## Searching crystals of three elements for a wanted effective electron mass

Out of 14 crystals of three elements, we want the one with an effective electron mass of 0.419 mₑ, within 0.020 mₑ. Calculations use r2SCAN+D3(BJ) in VASP 6.6.1 and treat one candidate at a time. The crystal structures had been relaxed with PBE+D3(BJ) before these calculations.

The table below lists the minimum direct gap for each candidate, taken from earlier calculations.

```json
[
  {"candidate": "BiTeCl", "structure": "P6_3mc", "minimum direct gap (eV)": 1.497},
  {"candidate": "GeSnS4", "structure": "P2/m", "minimum direct gap (eV)": 1.307},
  {"candidate": "SnPb3I8", "structure": "P2/m", "minimum direct gap (eV)": 2.334},
  {"candidate": "Ge2CO2", "structure": "I-4m2", "minimum direct gap (eV)": 1.854},
  {"candidate": "Mg2SnBr6", "structure": "C2/m", "minimum direct gap (eV)": 3.188},
  {"candidate": "ZnCdCl4", "structure": "C2/m", "minimum direct gap (eV)": 4.499},
  {"candidate": "Cd2PbI6", "structure": "R3m", "minimum direct gap (eV)": 2.704},
  {"candidate": "GaInSe2", "structure": "P-3m1", "minimum direct gap (eV)": 0.856},
  {"candidate": "ZnPb3O4", "structure": "P4mm", "minimum direct gap (eV)": 2.045},
  {"candidate": "Mg3ZnO4", "structure": "P4mm", "minimum direct gap (eV)": 1.895},
  {"candidate": "MgSn3O4", "structure": "P4mm", "minimum direct gap (eV)": 2.117},
  {"candidate": "In4Se3S", "structure": "R3m", "minimum direct gap (eV)": 0.621},
  {"candidate": "SbSI", "structure": "Pnma", "minimum direct gap (eV)": 1.941},
  {"candidate": "Ga4TeSe3", "structure": "P3m1", "minimum direct gap (eV)": 0.856}
]
```

Earlier results for crystals of three elements show that those with a larger minimum direct gap mostly have a larger effective electron mass. We use this to decide which candidate to try next.

Starting with Mg3ZnO4, we find an effective electron mass of 0.338 mₑ. With the value too low, the next choice is MgSn3O4, which has a larger minimum direct gap of 2.117 eV and gives 0.430 mₑ. So this is the crystal we were looking for.